One of 12 crystals of four elements is to be identified whose bulk modulus comes to 51.26 GPa, within 5.00 GPa. The candidates are calculated in turn with PBE in the unnamed code. The following table lists the candidates together with their mean nearest-neighbour distance, taken from earlier calculations.

| candidate | mean nearest-neighbour distance (Å) |
|---|---|
| AlGa2SbAs2 (P3m1) | 2.5172 |
| Li2MnCoP2 (P-4m2) | 2.3540 |
| InBAsP (P-4m2) | 2.2729 |
| SrZrAg2Se4 (Cmm2) | 2.6889 |
| HfTiPb2O6 (P4/mmm) | 2.1604 |
| Al2Ga2SbAs3 (R3m) | 2.5049 |
| Al4As2PN (Cm) | 2.1749 |
| Ba2TiTaO6 (P4/mmm) | 2.1835 |
| Ca2CdHgS4 (P3m1) | 2.6160 |
| GaIn2Sb2P (Cm) | 2.5670 |
| Al2InSbP2 (P3m1) | 2.4499 |
| Mg2Zn3Te3Se2 (R3m) | 2.6277 |

For crystals of four elements, previous calculations indicate that the bulk modulus is mostly lower where the mean nearest-neighbour distance is larger. The candidates are selected on this basis.

Ba2TiTaO6 is calculated first and gives 163.79 GPa. The result exceeds the target. The next candidate is therefore Mg2Zn3Te3Se2, whose mean nearest-neighbour distance is larger at 2.6277 Å. Its result is 42.93 GPa. Joining the two most recent results by a straight line indicates a mean nearest-neighbour distance of about 2.5971 Å. Among those left, Ca2CdHgS4 (2.6160 Å) lies nearest and gives 43.29 GPa. Being below the target, the result points to a crystal with a smaller mean nearest-neighbour distance. For GaIn2Sb2P, with 2.5670 Å, the calculation gives 45.68 GPa. A straight line through the last two results places the target at a mean nearest-neighbour distance of about 2.4526 Å. Of the remaining candidates, Al2InSbP2 comes nearest (2.4499 Å), and it gives 60.81 GPa. A linear estimate from the last two results puts the target near a mean nearest-neighbour distance of 2.5238 Å. The closest remaining candidate is AlGa2SbAs2, with 2.5172 Å, which yields 54.48 GPa. The crystal sought has thereby been found, after six runs in total.